Question: which of 12 crystals that contain molybdenum has a formation energy of -0.29 eV/atom, within 0.05 eV/atom? Method: rev-vdW-DF2 in VASP 6.6.1, one candidate per run. The table lists the volume per atom of each candidate, taken from earlier calculations.

```
candidate         volume per atom (Å³)
WMoSe3S (P3m1)                    19.9
VReMo2S8 (Imm2)                   17.5
Mo5Se6S4 (P-3m1)                  19.3
TiWMo2S8 (P-6m2)                  18.1
MoSbI (P-6m2)                     24.2
MoN (I4/mmm)                      11.6
Mo2GeSnTe6 (R3)                   29.0
WMoSn2Se8 (Imm2)                  23.0
TiMoSeS3 (P3m1)                   19.0
CrMoSe4 (P-6m2)                   19.7
AgMoP2Se6 (C2)                    23.8
MoB (I4_1/amd)                    10.3
```

Earlier data on crystals that contain molybdenum link the volume per atom to the formation energy. A larger volume per atom there mostly means a higher formation energy. This directs the search.

First candidate: CrMoSe4, with a formation energy of -0.58 eV/atom. Too low. WMoSn2Se8 is chosen next for its larger volume per atom of 23.0 Å³. The result is -0.25 eV/atom. That is close enough to -0.29 eV/atom. This crystal is the one looked for.